### Finding a crystal with a given band gap among crystals that contain aluminium

Below, 11 crystals that contain aluminium are examined one at a time until one has a band gap within 0.200 eV of 2.870 eV. Each band gap is calculated with PBE in ABINIT. The structures used here are not relaxed with the same method. They were relaxed earlier with LDA. The following table lists the known mean atomic mass of each candidate.

```
candidate	mean atomic mass (u)
AlN (wurtzite)	20.49
Al2GaInO6 (Cm)	33.45
TiAlWC (P-6m2)	67.67
AlGa2InSb4 (Cm)	96.04
TaAlSiGeO8 (I-4m2)	36.39
Al3BN4 (P-43m)	18.47
GaAlN2 (Pm)	31.18
AlAs (wurtzite)	50.95
AlPO4 (C222_1)	20.33
AlRu3 (Fm-3m)	82.55
Sr2NbAlO6 (P4/mmm)	39.11
```

Among crystals that contain aluminium, a higher mean atomic mass has mostly gone with a smaller band gap in earlier results. We use this to pick the next candidate.

Starting with TiAlWC, we obtain 0.000 eV.

The value lies below the target. The next candidate, GaAlN2, has a lower mean atomic mass of 31.18 u and yields 3.120 eV.

A linear estimate from the last two results points to a mean atomic mass of about 34.10 u. The closest candidate left is Al2GaInO6, at 33.45 u. It gives 2.752 eV.

That matches the target of 2.870 eV, so this crystal is the one sought.